Among 13 crystals of space group Fd-3m, one is sought whose volume per atom equals 15.6 Å³ within 0.3 Å³. Each candidate is calculated in turn with PET-OMat-S in UPET. The mean atomic mass of each candidate is already known and is listed in the table below.

| candidate | mean atomic mass (u) |
|---|---|
| Ir | 192.2 |
| Gd2Mo2O7 | 56.2 |
| Zn2Re2O7 | 55.9 |
| CuO2 | 31.8 |
| Cd2Re2O7 | 64.5 |
| AuPd | 151.7 |
| Gd2Sn2O7 | 60.4 |
| V2Si2O7 | 24.5 |
| Cu3O4 | 36.4 |
| Hg2Re2O7 | 80.5 |
| AlIn | 70.9 |
| Ni | 58.7 |
| In2Sn2O7 | 52.6 |

For crystals of space group Fd-3m, earlier results show a general trend: where the mean atomic mass is higher, the volume per atom is mostly larger. This trend guides the choice.

The first calculation is made for Cd2Re2O7 and yields 12.7 Å³. Since the result is below the target, a crystal with a higher mean atomic mass is chosen next. This is Hg2Re2O7, whose mean atomic mass is 80.5 u, and its result is 13.1 Å³. A linear estimate from the last two results suggests a mean atomic mass of roughly 180.5 u. The closest remaining candidate is Ir (192.2 u), which yields 15.6 Å³. That result is within the tolerance, so this is the crystal that was sought.